The question considered is which biaxial strain in the (0001) plane brings the Young's modulus of InAlN2 (R-3m) to 358.7 GPa, with a tolerance of 3.0 GPa. It is answered by PBEsol calculations in Quantum ESPRESSO 7.5. Calculations are available only at the following settings: -1, 0, +1 and +2 %.

The first run, at 0 %, gives 337.0 GPa.

The result lies below the target. To establish the direction, a second calculation is performed at -1 %, which yields 358.5 GPa.

This value lies within the tolerance of the target, and the search stops after two runs.